We ask at which strain along [001] under uniaxial stress the uniaxial stress of Ni3PtSi4 (Pm) reaches -3.237 GPa, within 0.300 GPa. We answer this with PET-OMAD-S calculations in UPET. Calculations are available only at -2.4, -1.2, +1.2 and +2.4 %.

We start at +2.4 %. This gives 3.243 GPa. The result to date is too high. The next step follows from the fact that more stretching needs more tensile stress. Setting +1.2 % gives 1.625 GPa.

The last two runs define a straight line. This line meets the target at about -2.4 %. We use -2.4 %, the nearest available setting, and obtain -3.353 GPa. The target, -3.237 GPa, is thus met within the tolerance. In total the search took three runs.

The table below gives every run in chronological order.

| strain (%) | uniaxial stress (GPa) |
|---|---|
| 2.4 | 3.243 |
| 1.2 | 1.625 |
| -2.4 | -3.353 |